This search seeks the strain along [110] under uniaxial stress for which ZrTiPb2O6 (P4mm) has a minimum direct gap of 2.011 eV, with a tolerance of 0.006 eV. Each run is a PBEsol calculation performed in VASP 6.6.1. Calculations are available only at the following settings: -0.5, 0, +0.5 and +1 %.

The first run, at 0 %, gives 2.026 eV. As the result exceeds the target and its dependence on the setting is not yet known, a second point is taken at +0.5 %, which gives 1.998 eV. The adjacent settings 0 % and +0.5 % enclose the target of 2.011 eV between their results, and no further setting lies between them. Neither result is within the tolerance. The closest result is that of +0.5 %, 1.998 eV, and a straight line between the two reaches the target near +0.27 %.